Here we search 10 crystals of three elements for one with a volume per atom of 19.13 Å³, with a tolerance of 0.50 Å³. Each step is a rev-vdW-DF2 calculation in Quantum ESPRESSO for a single candidate. The table below gives the mean atomic mass of each candidate, which we know beforehand.

| candidate | mean atomic mass (u) |
|---|---|
| MgPbO2 (P4/nmm) | 65.88 |
| Ge2SeS (Pmn2_1) | 64.07 |
| GeSn4C3 (P6_3mc) | 72.94 |
| ZnSnS2 (R3m) | 62.05 |
| Mo3SnS8 (P-6m2) | 55.25 |
| BaSnO2 (P4mm) | 72.01 |
| Cr2SbP2 (P6_3/mmc) | 57.54 |
| Al3B5N8 (Pm) | 15.44 |
| InPO3 (R3m) | 38.76 |
| TaPtTe5 (Cmcm) | 144.86 |

For crystals of three elements, earlier results suggest that a higher mean atomic mass usually goes with a larger volume per atom. This helps us decide which candidate to try.

1. Starting with InPO3, we get a volume per atom of 12.02 Å³.
2. Since the value falls short, we look for a higher mean atomic mass. GeSn4C3 has 72.94 u, and its result is 19.03 Å³.

This crystal matches the target closely enough, and the search is complete.